# Screening crystals that contain aluminium for a target band gap

Among 13 crystals that contain aluminium, one with a band gap of 1.42 eV, within 0.10 eV, is sought. Calculations use PBE+D3 in CP2K, one candidate per run.

Earlier calculations provide the following mean nearest-neighbour distances for the candidates.

| candidate | structure | mean nearest-neighbour distance (Å) |
|---|---|---|
| AlGaIn2Sb4 | P-4m2 | 2.740 |
| MgAl7 | P-6m2 | 2.830 |
| AlGa3As3P | Pm | 2.429 |
| Al2B2AsN3 | Pmm2 | 1.692 |
| Lu2AlGaO6 | C2/m | 1.990 |
| AlInSbP | P3m1 | 2.572 |
| InAlSb2 | P3m1 | 2.729 |
| AlNO4 | P2_1 | 1.446 |
| AlCuAsBr | R3m | 2.469 |
| AlGa2InBi2As2 | Pm | 2.577 |
| NaAlS2 | I4_1/amd | 2.372 |
| Al4C3 | R-3m | 1.960 |
| AlIn2Sb2As | P3m1 | 2.683 |

In earlier results for crystals that contain aluminium, the mean nearest-neighbour distance and the band gap mostly move in opposite directions. A candidate with a larger mean nearest-neighbour distance is therefore expected to have a smaller band gap.

Starting with MgAl7, the calculated band gap is 0.00 eV. To raise the value, AlCuAsBr (mean nearest-neighbour distance 2.469 Å, so smaller) is tried: 0.00 eV. Al4C3 follows, chosen for its smaller mean nearest-neighbour distance of 1.960 Å. Result: 1.41 eV. With this result inside the tolerance, this crystal is the answer. The search ends.